At what pressure does the minimum direct gap of ScGaCu2O4 (P-3m1) come to 3.32 eV, within 0.02 eV? This is settled by calculations with VASP using G0W0@PBE. The structures had been optimised beforehand with PBEsol, a different method from that of the present calculations. Because runs can be performed only at 0, 3, 6 and 12 GPa, the discussion that follows is confined to these settings.

A calculation at 0 GPa provides the starting value of 2.86 eV.

A value that is too low at the very end of the range leaves only the settings on one side to be tried, and the search accordingly moved to 3 GPa, where the result was 3.00 eV.

On a linear estimate the target lies at about 9.9 GPa, and at 12 GPa, the nearest setting available, one obtains 3.33 eV.

Since this meets the target of 3.32 eV within the tolerance, the search ended here, having required three runs in all.

The following table gathers all of the runs just described, kept in their original sequence.

| pressure (GPa) | minimum direct gap (eV) |
|---|---|
| 0 | 2.86 |
| 3 | 3.00 |
| 12 | 3.33 |